The mean nearest-neighbour distance of Cd4SeS3 (P-43m) is to reach 2.5866 Å within 0.0007 Å. The strain along [110] under uniaxial stress needed is found by calculations with PBE in VASP. The available settings are limited to -2, -1, 0, +1 and +2 %.

At 0 % the value is 2.5879 Å. As stretching a crystal usually moves its atoms apart, a value that is too high points to −2 %. That run gives 2.5810 Å. The target lies between the results at −2 % and 0 %, so next −1 %: 2.5842 Å. No setting meets the target of 2.5866 Å. The neighbouring settings −1 % and 0 % bracket it, but neither is within tolerance. Closest is 0 % with 2.5879 Å. A linear interpolation reaches the target at about −0.4 %.